Search for a target minimum direct gap among crystals of space group Pnma

For 11 crystals of space group Pnma, the question is which one reaches a minimum direct gap of 3.411 eV within 0.200 eV. One candidate after another is calculated with HSE06, using VASP. Values of the formation energy, taken from earlier calculations, are shown for every candidate in the table.

| candidate | formation energy (eV/atom) |
|---|---|
| CsPbI3 | −1.2168 |
| GaHO2 | −1.6601 |
| LaLuS3 | −2.3482 |
| LaLuSe3 | −2.1918 |
| LaLuO3 | −3.6586 |
| AlSiP3 | −0.3808 |
| AgSbS | −0.1494 |
| SrSnO3 | −2.3177 |
| TlPbBr3 | −1.0345 |
| Sr3SiO | −1.3697 |
| HfO2 | −3.6187 |

Earlier results for crystals of space group Pnma show that those with a higher formation energy mostly have a smaller minimum direct gap, and this guides the choice.

As a starting point, Sr3SiO is calculated, giving a minimum direct gap of 0.802 eV.

The value is below the target. Moving to a lower formation energy, the search turns to LaLuO3 (−3.6586 eV/atom), which gives 6.399 eV.

A linear estimate puts the target at a formation energy of about −2.4367 eV/atom. Of the remaining crystals, LaLuS3 is nearest, at −2.3482 eV/atom, and it yields 3.493 eV.

That crystal meets the target of 3.411 eV, and the search stops here.